Finding the share of O replaced by N that gives YNbO4 (C2/c) the desired maximum gap near the Fermi level

The search described below seeks the share of O replaced by N at which YNbO4 (C2/c) has a maximum gap near the Fermi level of 2.36 eV, within 0.04 eV, with every run done with PBEsol in CP2K. The geometries were taken from an earlier relaxation with r2SCAN. Runs are available at 0, 3.12, 6.25 and 12.5 % and at no other settings, which means the setting in question can only be one of these.

The initial run is made at 6.25 % and gives 2.44 eV. As the result is too high and the direction of change is not yet known, the next run is placed at 0 %, which yields 3.63 eV. Since the result moved away from the target, the search turns to the other side, at 12.5 %, where the value is 2.23 eV. Here the search stops short of success: the target 2.36 eV lies between the results for 6.25 % and 12.5 %, with no setting in between, and neither result is within the tolerance. The closer one is 6.25 %, at 2.44 eV, and linear interpolation suggests about 8.6 %.